## Band gap across crystals that contain potassium: looking for a match

Using HSE06@PBE in GPAW, I compute the band gap of one candidate after another among 12 crystals that contain potassium until one is at 2.06 eV to within 0.20 eV. All geometries come from an earlier relaxation with PBE.

Candidates with their mean atomic mass, known in advance:

| candidate | mean atomic mass (u) |
|---|---|
| KHf2BiO6 (Fm-3m) | 70.1 |
| K2NaGaP2 (Ibam) | 38.8 |
| KAuO5 (Ibam) | 45.2 |
| K4NaAgCl6 (Cmmm) | 41.7 |
| KNaZn2F6 (Fm-3m) | 30.7 |
| KLaZr2O6 (Imm2) | 45.6 |
| RbKSn2O3 (R-3m) | 58.6 |
| K4Li2AsP (Amm2) | 34.5 |
| K4LiGaF8 (C2/m) | 27.5 |
| KBH4 (F-43m) | 9.0 |
| K5LiS6 (Amm2) | 32.9 |
| KCl (P6_3/mmc) | 37.3 |

Earlier results for crystals that contain potassium show that those with a higher mean atomic mass mostly have a smaller band gap. I use this to choose the next candidate.

First run: K4LiGaF8, with a band gap of 6.89 eV. To bring the value down I chose RbKSn2O3, whose mean atomic mass of 58.6 u is higher. Its result is 1.94 eV. Good enough: this crystal meets the target, and it took two runs.